### Maximum zone-centre phonon frequency without LO shift across crystals that contain bismuth

Question: which of 11 crystals that contain bismuth has a maximum zone-centre phonon frequency without LO shift of 615 cm⁻¹, within 20 cm⁻¹? We calculate the maximum zone-centre phonon frequency without LO shift one candidate at a time, using SevenNet-0 in SevenNet. The bulk modulus of every candidate is already known from earlier calculations. Here they are.

\begin{tabular}{lrr}
\hline
candidate & structure & bulk modulus (GPa) \\
\hline
Mg10GaBi & C2 & 37.4 \\
Ba2SrCaAg4Bi4 & C2/m & 33.0 \\
CuBiTe2 & P-4m2 & 39.9 \\
LiZr2BiO6 & R3 & 87.1 \\
AlRuBi2O6 & P4/mmm & 193.2 \\
LaAl2BiO6 & P4/mmm & 197.6 \\
MgHgBi & half-Heusler & 44.9 \\
TaSn2BiO6 & R-3 & 74.3 \\
In2Co3Bi2 & C2/m & 95.0 \\
Sc2FeBiO6 & R3 & 144.3 \\
InNi2AgBi & P3m1 & 87.3 \\
\hline
\end{tabular}

The choice is guided by earlier results for crystals that contain bismuth. They show that a higher bulk modulus mostly comes with a higher maximum zone-centre phonon frequency without LO shift.

First up is Ba2SrCaAg4Bi4, with a maximum zone-centre phonon frequency without LO shift of 121 cm⁻¹. The value falls short. Sc2FeBiO6 has a higher bulk modulus, namely 144.3 GPa. We calculate it and get 609 cm⁻¹. This crystal meets the target of 615 cm⁻¹ within the tolerance. We stop here, after two runs.